We determine the biaxial strain in the (001) plane at which ZrHfSi2O8 (I-4m2) attains a minimum direct gap of 8.43 eV to within 0.03 eV, using PBE0@PBE in GPAW 26.7.0. The crystal structures were relaxed beforehand with LDA. Calculations are available only at -3, -1.5, 0, +1.5 and +3 %.

We start at −3 % and obtain 8.50 eV.

The opening run at the edge of the range produced a value that is too high. With one side excluded, the search continues at 0 %, which yields 8.29 eV.

Linear estimation from the two latest runs gives about −2.0 %. The nearest available setting is −1.5 %, which returns 8.41 eV.

With 8.41 eV at −1.5 %, the target is reached. In total, three runs were needed.